Using VASP with PBEsol, several runs were made to find the pressure at which Cd2PbTe2Se (Imm2) has a volume per atom of 32.712 Å³, allowing a difference of 0.200 Å³. No settings other than 0, 2, 4 and 6 GPa can be used in the calculations.

At 0 GPa, the first calculation gives 35.734 Å³. Because pressure lowers the volume per atom, and the value at this point is too high, it makes sense to move to 2 GPa. This run gave 34.095 Å³. From the last two runs, a straight line would reach the target near 3.7 GPa. Since the nearest available setting is 4 GPa, the next run uses it and gives 32.763 Å³. This meets the target of 32.712 Å³ within the tolerance, and the search ends.

To make the steps easier to follow, every run described above is listed in the table below in the order it was made.

```
pressure (GPa)  volume per atom (Å³)
0                             35.734
2                             34.095
4                             32.763
```